Among 10 crystals that contain aluminium, one with a minimum direct gap of 0.43 eV is sought, within 0.10 eV. The candidates are calculated one by one with PBE in CP2K.

For every candidate, the mean atomic mass is already available. The list follows.

| candidate | structure | mean atomic mass (u) |
|---|---|---|
| AlGa3In2P6 | Cm | 54 |
| Al4Ga3As3P4 | R3m | 48 |
| ScAl3N4 | Pm | 23 |
| Al2GaSbAs2 | Cm | 66 |
| CeAl2PbO6 | R32 | 50 |
| AlGa3InN5 | Imm2 | 42 |
| Sc3AlB2N6 | Cm | 22 |
| Rb2Al2SO3 | R-3m | 38 |
| AlCuMo2O8 | P2 | 34 |
| LiAlW2O8 | P2 | 44 |

Earlier results for crystals that contain aluminium show a trend. Those with a higher mean atomic mass mostly have a smaller minimum direct gap. This trend guides the choice of candidates.

The search starts with AlGa3InN5. The result is 1.12 eV. This lies above the target. Next is CeAl2PbO6, whose mean atomic mass is higher, at 50 u. Its result is 0.39 eV. This crystal reaches 0.43 eV within the tolerance. The search stops here.